Calculations with PBE in the unnamed plane-wave code determine the strain along [001] under uniaxial stress at which the transverse strain of Sc4AlInN6 (C2/m) comes to 0.202 %, within 0.040 %. Settings other than -2, -1, +1 and +2 % are not available.

Starting at +1 % gives −0.208 %. The value so far is too low. Since a crystal that is stretched in one direction usually shrinks across it, the next setting is −2 %, which gives 0.447 %. A straight line through the last two runs reaches the target at about −0.9 %. The nearest available setting, −1 %, gives 0.219 %. This meets the target within the tolerance, and no further runs are needed.